## Search over pressure for a chosen mean nearest-neighbour distance in ScInW2O8 (P-3m1)

Aim: find the pressure at which ScInW2O8 (P-3m1) has a mean nearest-neighbour distance of 1.8815 Å, within 0.0020 Å. Calculations with PBEsol in the unnamed code. Only the following settings are open for runs: 0, 2, 4, 6 and 8 GPa.

The first calculation, at 0 GPa, yields 1.8925 Å.

With the value too high, 4 GPa is taken next, since pressure usually brings the atoms closer together. Obtained: 1.8714 Å.

From a linear estimate through the last two points, the target lies at about 2.1 GPa. The nearest setting available is 2 GPa, which gives 1.8801 Å.

The target was 1.8815 Å, and this result is within tolerance. Done.